There are 11 candidates, all crystals of three elements. The goal is a minimum direct gap of 2.944 eV, with a tolerance of 0.200 eV. Calculations use GLLB-SC in GPAW 26.7.0, one crystal at a time. The geometries are r2SCAN-relaxed.

The table below gives the known mean atomic mass of each candidate.

| candidate | structure | mean atomic mass (u) |
|---|---|---|
| TiSnO4 | Cmmm | 38 |
| ZnPbS2 | P3m1 | 84 |
| Sr2SiO4 | I4/mmm | 38 |
| Si2GeC3 | P6_3mc | 27 |
| Sr2TeSe | R-3m | 95 |
| Al2AsP | Pmn2_1 | 40 |
| AlGa2N3 | Imm2 | 35 |
| InTlS2 | R-3m | 96 |
| SiGeO4 | Fmmm | 27 |
| Pb2SeS | Pmn2_1 | 131 |
| ZnCd3Se4 | Pm | 90 |

For crystals of three elements, mean atomic mass and minimum direct gap tend to move in opposite directions. Earlier results show a higher mean atomic mass mostly paired with a smaller minimum direct gap. This steers the choice. The search starts with Sr2SiO4. The result is 8.204 eV. The result is too high. Next is Pb2SeS, with a higher mean atomic mass (131 u). It gives 1.079 eV. By a linear estimate, the target lies near a mean atomic mass of 107 u. The next candidate is InTlS2 (96 u), the closest left. It gives 2.013 eV. The result is too low. Next is ZnPbS2, with a lower mean atomic mass (84 u). It gives 2.721 eV. Too low. Al2AsP, with a lower mean atomic mass of 40 u, comes next. It yields 2.919 eV. This is the crystal sought. The search ends after five runs.